The task is to find which of 15 crystals that contain oxygen has a band gap of 5.19 eV, within 0.20 eV. For this, the band gap of one candidate after another is calculated with PBEsol, using GPAW.

Earlier calculations have provided the mean nearest-neighbour distance of all candidates. They are collected in the following table.

```
candidate          structure  mean nearest-neighbour distance (Å)
AlIn2Cu3O6              C2/m                                 1.90
GaInO3      cubic perovskite                                 2.08
As2O3                   Pccn                                 1.84
TaFeGe2O6             P4/mmm                                 2.02
NaH2ClO                 Cmcm                                 1.49
Mg3CdO4                P-43m                                 2.01
ScInCdO4                 R3m                                 2.10
LaLuSi2O7                 C2                                 1.76
ZrHf2SnO8              P-4m2                                 2.06
MgTiO3      cubic perovskite                                 2.06
NaLiBi2O6                 R3                                 2.11
SrSc2TiO6             P4/mmm                                 2.12
CO2                       C2                                 1.39
TiSiO4                   I-4                                 1.66
ZnCu2SnO4              P-3m1                                 1.89
```

Earlier results for crystals that contain oxygen show that those with a larger mean nearest-neighbour distance mostly have a smaller band gap. This is used to guide the choice of the next candidate. To begin with, the band gap of ZrHf2SnO8 is calculated. It is 2.61 eV. The value is too low. The next candidate is therefore LaLuSi2O7, whose mean nearest-neighbour distance of 1.76 Å is smaller, and 4.67 eV is found for it. If a straight line is drawn through the last two results, the target is expected at a mean nearest-neighbour distance of about 1.68 Å. The closest candidate left is TiSiO4 (1.66 Å), for which 4.11 eV is obtained. The result for TiSiO4 has moved away from the target, against the rule of thumb. So mean nearest-neighbour distance is not all that counts, and the search is continued. A smaller mean nearest-neighbour distance should bring the value up, so NaH2ClO is chosen, with 1.49 Å. Its result is 5.09 eV. Since the result is close enough to the target, 5.19 eV, this crystal is taken as the answer.